## The biaxial strain in the (001) plane at which Co2CuAg (P2/m) attains a given density

The biaxial strain in the (001) plane is sought at which Co2CuAg (P2/m) has a density of 9.19 g/cm³, within 0.01 g/cm³, using calculations with EAM in LAMMPS 22 Jul 2025. Calculations are available only at 0, +0.75, +1.5 and +2.25 %.

The first run, at +0.75 %, gives 9.11 g/cm³.

The value so far is too low. Since stretching a crystal usually lowers its density, the next setting is 0 %, which gives 9.19 g/cm³.

This is close enough to the target, and two runs suffice.